I searched 13 crystals that contain zirconium for a shear modulus of 84.03 GPa within 4.00 GPa. The shear modulus of each candidate was computed individually with PET-OMAD-S in UPET.

For each candidate, the formation energy was already available from earlier calculations. These values are as follows.

```
candidate      structure  formation energy (eV/atom)
ZrHfSi2SeS          Imm2                     −1.2107
Zr3Hf3Al6C10       P-3m1                     −0.6125
ZrNb2               Fmmm                      0.0622
ZrWN              P4/nmm                     −0.3194
Zr2TiNbSi8          Amm2                     −0.6803
ZrTi2N3             Immm                     −1.9152
Zr2NbC2N           P-3m1                     −1.2420
ZrTi3Si4              Pm                     −0.8789
Zr2HfAlN            Cmcm                     −1.0674
ZrHfTi2Si4Ge4         C2                     −0.5651
ZrHf3CN3             R3m                     −1.7583
ZrHf2TiN4             Cm                     −1.9353
Sc3ZrN4            Pm-3m                     −2.1108
```

Earlier results for crystals that contain zirconium show that those with a higher formation energy mostly have a lower shear modulus, and I used this to guide the choice.

A first calculation for Zr3Hf3Al6C10 gave 147.57 GPa. This is too high, so I turned to a crystal with a higher formation energy: ZrNb2, whose formation energy is 0.0622 eV/atom. It gave 20.26 GPa. A straight line through the last two results put the target at a formation energy of about −0.2758 eV/atom. Of the remaining candidates, ZrWN came nearest (−0.3194 eV/atom) and gave 52.32 GPa. With the result too low, a lower formation energy was called for, and ZrHfTi2Si4Ge4 (−0.5651 eV/atom) came next, giving 85.85 GPa. The calculation for ZrHfTi2Si4Ge4 gave 85.85 GPa, which meets the target of 84.03 GPa.